At which strain along [001] under uniaxial stress does the density of Zr3MoC4 (C2/m) come to 7.248 g/cm³, within 0.009 g/cm³? Calculations with PBEsol in VASP 6.6.1 answer this. Only the settings 0, +1.5, +3 and +4.5 % are available for this search.

At +1.5 %, the first calculation gives 7.194 g/cm³.

The current value is too low. It is known that stretching a crystal usually lowers its density. This points the search to 0 %, and the run there gives 7.253 g/cm³. With this result inside the tolerance, the search concludes after two runs.